### The lattice parameter a of CuPd (CsCl type) as a function of pressure

The study seeks the pressure at which CuPd (CsCl type) has a lattice parameter a of 2.930 Å, within 0.004 Å. We run EAM in LAMMPS to find it. Runs are available at 0, 3, 6 and 12 GPa and at no other setting.

A first calculation at 0 GPa gives 3.011 Å. With the value too high, the study turns to the side that the physics favours, because pressure usually shortens the lattice parameters. It runs 3 GPa and obtains 2.990 Å. From the last two runs, a linear estimate puts the target at about 11.6 GPa. The run at 12 GPa, the nearest available setting, returns 2.929 Å. This is within the tolerance, so the search ends.